A search was undertaken among 11 crystals of space group Cmmm for a volume per atom of 29.01 Å³, within 1.00 Å³. Candidates are treated individually, with PBE in VASP 6.6.1.

Each candidate's mean atomic mass, known beforehand, is given in the following table.

| candidate | mean atomic mass (u) |
|---|---|
| SmZn3I2 | 100.05 |
| Zn2GeN3 | 40.90 |
| TiMoGe4 | 72.39 |
| MgSi3N | 24.51 |
| Ti2H | 32.25 |
| NaTi | 35.43 |
| Nd2Y2Cl | 100.35 |
| BaZr2O5 | 49.97 |
| PtSi4Ge | 63.34 |
| NdMo | 120.09 |
| K4Br3 | 56.59 |

Among crystals of space group Cmmm, earlier results indicate that a higher mean atomic mass mostly goes with a larger volume per atom. The selection of candidates is guided accordingly.

1. The first candidate is BaZr2O5, whose volume per atom comes out as 14.71 Å³.
2. As the value is too low, the search moved to a higher mean atomic mass, taking TiMoGe4 (72.39 u). The outcome was 15.76 Å³.
3. The last result is too low, so a crystal with a higher mean atomic mass was taken next: Nd2Y2Cl, with a mean atomic mass of 100.35 u. It gave 42.18 Å³.
4. Because the result is too high, a candidate with a lower mean atomic mass followed, namely SmZn3I2 with 100.05 u. The calculated value is 29.19 Å³.

The result matches the target of 29.01 Å³, so this is the crystal that was looked for.